Finding a crystal with a given effective hole mass among crystals that contain bismuth

Let us find, among 13 crystals that contain bismuth, one whose effective hole mass is 0.477 mₑ within 0.060 mₑ. We calculate the candidates one by one with GLLB-SC in GPAW. The structures used here were relaxed beforehand with PBE. We start from the minimum direct gap of the candidates, which earlier calculations provide:

| candidate | minimum direct gap (eV) |
|---|---|
| Ti3Bi4O12 (C2/m) | 4.15 |
| BiVO4 (I4_1/amd) | 3.88 |
| GaIn2BiSe6 (R3) | 1.59 |
| CuBiS2 (Pnma) | 1.55 |
| BaSrMg4Bi4 (P-3m1) | 1.32 |
| NaZrTiBiO6 (Cm) | 4.97 |
| Ca2Mg4Bi3Sb (Cm) | 1.67 |
| BiSbSe3 (Cc) | 1.82 |
| Li3Bi (P6_3/mmc) | 1.61 |
| Ag6BiSbSe6 (R3) | 1.95 |
| AlBiO3 (R32) | 2.68 |
| Na2Bi2TeS3 (Cm) | 2.42 |
| K2CuBiBr6 (Fm-3m) | 2.91 |

This trend holds for crystals that contain bismuth in earlier results: a larger minimum direct gap mostly comes with a larger effective hole mass. It helps us decide which candidate to try.

We start with BiVO4, which gives 0.884 mₑ. That's above the target. Next is K2CuBiBr6, whose minimum direct gap is smaller at 2.91 eV, and it gives 0.472 mₑ. This crystal fits the target, and the search is done.